At which pressure does the lattice parameter a of SnSiO4 (Cmmm) come to 6.238 Å, to within 0.003 Å? Calculations with PBEsol in Quantum ESPRESSO are used to answer this. Calculations are available only at the following settings: 0, 2, 4 and 8 GPa.

The first run, at 0 GPa, gives 6.271 Å. So far the result is too high. It is known that pressure usually shortens the lattice parameters. The search therefore moves to 4 GPa, which yields 6.238 Å. The result is within the tolerance, so no further run is needed. In total, two runs were made.